Calculations with PBEsol, run in VASP, were set up to find the biaxial strain in the (0001) plane at which the minimum direct gap of ZnS (P6_3mc) reached 2.079 eV, give or take 0.007 eV. Only a fixed set of settings was available for the simulations: -1.6, -0.8, 0, +0.8 and +1.6 %.

The first run, at 0 %, gave 2.122 eV. The first value was too high. Without knowing which way to move, we ran a second calculation at +1.6 %, which gave 1.991 eV. A linear estimate from the last two runs put the target near +0.53 %, so the run was made at +0.8 %, the closest setting available. It gave 2.079 eV. The search stopped at +0.8 %, where the value of 2.079 eV met the target. It had taken three runs.